**Target mean nearest-neighbour distance of Ga2InN3 (Cm): scan over biaxial strain in the (001) plane**

The aim was to find the biaxial strain in the (001) plane at which the mean nearest-neighbour distance of Ga2InN3 (Cm) reached 1.9701 Å, within 0.0020 Å. This was answered with PET-OMat-S calculations in UPET 0.3.1. The set of settings was fixed in advance at -3, -1.5, 0, +1.5 and +3 %, so runs could be made at these values only.

At 0 %, the first run gave 1.9953 Å.

The next setting, -3 %, was chosen on the side indicated by the fact that stretching a crystal usually moves its atoms apart, as the value so far was too high. It gave 1.9693 Å.

The value lay within the tolerance, which ended the search.